For 11 films with (110) faces, SCAN calculations in VASP determine the ionisation energy one crystal at a time until one matches 4.6 eV within 0.1 eV. A prior relaxation with PBEsol provides the crystal structures for these calculations.

The table below shows the band gap of each candidate, as found in earlier calculations.

```
candidate       crystal structure                     film  band gap (eV)
In5Sb2As3(110)                  –  11 Å, Sb at the surface            0.5
GaSb(110)             zinc blende                   10.8 Å            0.5
SrS(110)                        –   8 Å, Sr at the surface            2.8
ZnTe(110)             zinc blende                    6.4 Å            1.7
Y2ScInN4(110)                P4mm                   11.9 Å            1.3
MgWO4(110)               I4_1/amd                    4.8 Å            4.0
ScInN2(110)                P4/mmm                   11.4 Å            0.3
BaSrS2(110)                     –   8 Å, Ba at the surface            2.6
AlSb(110)             zinc blende                   13.1 Å            0.8
ZnBeO2(110)                 I-42d                    9.0 Å            3.2
CsI(110)                rock salt                    8.1 Å            3.9
```

The search draws on a trend from earlier results: films with (110) faces with a larger band gap mostly have a higher ionisation energy.

The first candidate is MgWO4(110), with an ionisation energy of 7.7 eV.

To bring the value down, the next candidate is In5Sb2As3(110), with a smaller band gap of 0.5 eV. It gives 4.6 eV.

This crystal reaches the target of 4.6 eV within the tolerance, and the search stops.